## Finding the share of Al replaced by Ga at which Hf4ZnAl6Ag (C2/m) reaches a target density

For Hf4ZnAl6Ag (C2/m), where does the density hit 10.2 g/cm³, to within 0.1 g/cm³, as we vary the share of Al replaced by Ga? We find out with PBEsol in GPAW 26.7.0. What we have to work with is a fixed set of settings, namely 0, 33.3, 66.7, 83.3 and 100 %.

Beginning at 100 %, the result is 10.9 g/cm³. The first run lay at the limit of the available settings, and its value is too high. Of the settings left, 83.3 % is taken next. The result is 10.5 g/cm³.

From the last two runs, a straight line suggests about 71 %. So 66.7 % is next, being the nearest we have, and it comes out at 10.1 g/cm³. That is within the tolerance of the target, so the search stops here.